Search over biaxial strain in the (010) plane for a target density in TaNb3As2P2 (Cm)

At which biaxial strain in the (010) plane does the density of TaNb3As2P2 (Cm) come to 8.337 g/cm³, within 0.010 g/cm³? Calculations with PBEsol in VASP 6.6.1 give the answer. Keep in mind that runs exist for 0, +0.75, +1.5 and +2.25 % only.

The search begins with a run at +1.5 %. The result is 8.408 g/cm³. The value so far is too high. Since stretching a crystal usually lowers its density, the next run moves to +2.25 %, which gives 8.333 g/cm³. Since this is within the tolerance, the search is complete.